For YZrPt4 (F-43m), the pressure giving a mean nearest-neighbour distance of 2.7844 Å, with a tolerance of 0.0030 Å, was searched for. The calculations were carried out at the SevenNet-l3i5 level using SevenNet. For this search, computations are limited to the settings 0, 5, 10 and 15 GPa.

Initially, 5 GPa was used, and 2.8217 Å was obtained. A value that is too high has been obtained up to this point. Since pressure usually brings the atoms closer together, the setting 15 GPa is selected next, and the result is 2.7837 Å. The tolerance is met, and the search is concluded with two runs in total.